**Crystals of space group Pmmm that contain fluorine: selecting by maximum zone-centre phonon frequency without LO shift**

Question: which of 10 crystals of space group Pmmm that contain fluorine has a maximum zone-centre phonon frequency without LO shift of 397.4 cm⁻¹, within 20.0 cm⁻¹? The maximum zone-centre phonon frequency without LO shift is calculated with PET-MAD-S 1.6 in UPET 0.3.1, one candidate at a time.

The table lists the mean nearest-neighbour distance of each candidate. The values come from earlier calculations.

| candidate | mean nearest-neighbour distance (Å) |
|---|---|
| ZrPb3F10 | 2.3315 |
| Y2PCl2F | 2.5677 |
| CsCdIF2 | 2.6241 |
| TiPb3F10 | 2.2678 |
| CsPbIF2 | 2.8250 |
| Sn2BrNF4 | 2.1409 |
| Zr2Pb2N3F3 | 2.2650 |
| SnPb3F10 | 2.3180 |
| Sn2INF4 | 2.1977 |
| HfPb3F10 | 2.3244 |

Among crystals of space group Pmmm that contain fluorine, earlier results link the two properties. When the mean nearest-neighbour distance is larger, the maximum zone-centre phonon frequency without LO shift is mostly lower. The choice follows this.

Zr2Pb2N3F3 is calculated first. It gives 795.3 cm⁻¹. Since the result is too high, the next candidate has a larger mean nearest-neighbour distance. This is CsCdIF2, with 2.6241 Å. Its result: 340.2 cm⁻¹. By a linear estimate the target lies at a mean nearest-neighbour distance near 2.5790 Å. Among those left, Y2PCl2F is closest (2.5677 Å). Its result: 407.2 cm⁻¹. This crystal matches the target 397.4 cm⁻¹. The search stops after three runs.